Which of 15 sheets that contain tin has a minimum direct gap of 1.70 eV, within 0.08 eV? We calculate the minimum direct gap with PBEsol in GPAW, one candidate at a time.

The table lists the mean nearest-neighbour distance for each candidate. These values come from earlier calculations.

```json
[
  {"candidate": "Pt2SnTeSe3S2", "mean nearest-neighbour distance (Å)": 2.4788},
  {"candidate": "ZnSnS2", "mean nearest-neighbour distance (Å)": 2.4168},
  {"candidate": "GeSnPCl", "mean nearest-neighbour distance (Å)": 2.4951},
  {"candidate": "GeSnS2", "mean nearest-neighbour distance (Å)": 2.4643},
  {"candidate": "BaSn3O4", "mean nearest-neighbour distance (Å)": 2.1862},
  {"candidate": "Sn4SeS7", "mean nearest-neighbour distance (Å)": 2.5791},
  {"candidate": "TiSn3S8", "mean nearest-neighbour distance (Å)": 2.5079},
  {"candidate": "ScSnSbTe4", "mean nearest-neighbour distance (Å)": 2.9207},
  {"candidate": "SnPbO2", "mean nearest-neighbour distance (Å)": 2.2529},
  {"candidate": "HgSnSe2", "mean nearest-neighbour distance (Å)": 2.6704},
  {"candidate": "Ge5SnSe3O3", "mean nearest-neighbour distance (Å)": 2.0944},
  {"candidate": "Pt2SnTe6", "mean nearest-neighbour distance (Å)": 2.6959},
  {"candidate": "SnPbSe2", "mean nearest-neighbour distance (Å)": 2.7198},
  {"candidate": "CdSnO2", "mean nearest-neighbour distance (Å)": 2.1912},
  {"candidate": "SnBrN", "mean nearest-neighbour distance (Å)": 2.3259}
]
```

For sheets that contain tin, a larger mean nearest-neighbour distance mostly means a smaller minimum direct gap. We use this to choose the next candidate.

First candidate: SnPbO2. Result: 2.65 eV.

This is too high. So the next crystal should have a larger mean nearest-neighbour distance. We take Sn4SeS7, with mean nearest-neighbour distance 2.5791 Å. It gives 1.38 eV.

A straight line through the last two results puts the target at a mean nearest-neighbour distance of about 2.4969 Å. Of the remaining candidates, GeSnPCl comes nearest (2.4951 Å). It gives 1.27 eV.

GeSnPCl breaks the rule of thumb. Its result moved away from the target. Clearly mean nearest-neighbour distance is not the only factor. We go on. Since the result is too low, we choose a crystal with a smaller mean nearest-neighbour distance. This is SnBrN, at 2.3259 Å. Its result is 1.63 eV.

This crystal meets the target of 1.70 eV. The search ends after four runs.